Calculations with LDA, run in Elk, were set up to find the biaxial strain in the (001) plane at which the Fermi velocity of CdTe (rock salt) reached 5.716 ×10⁵ m/s, give or take 0.008 ×10⁵ m/s. The atomic positions and cells came from an earlier relaxation with PBEsol. Only a fixed set of settings was available for the simulations: -0.5, 0, +0.5 and +1 %.

At 0 %, the starting point, the result was 5.666 ×10⁵ m/s. That was too low, and a single run could not show which way to go, so a second run followed at +0.5 %. It gave 5.608 ×10⁵ m/s.

A straight line through the last two runs reached the target at about −0.43 %. The nearest available setting was −0.5 %, which gave 5.714 ×10⁵ m/s. That was close enough to 5.716 ×10⁵ m/s, and the search ended after three runs.